The question is at which biaxial strain in the (001) plane the mean nearest-neighbour distance of ZrV2 (cubic Laves) reaches 2.7156 Å, within 0.0040 Å. I answer it with r2SCAN calculations in VASP. The set of settings I can compute is fixed to -3.6, -2.4, -1.2 and 0 %, and no other setting can be checked.

Run 1 is at -3.6 %. It gives 2.6540 Å. The result so far is too low. Since stretching a crystal usually moves its atoms apart, I move to -1.2 %, which gives 2.7138 Å. The result lies within the tolerance. I end the search after two runs.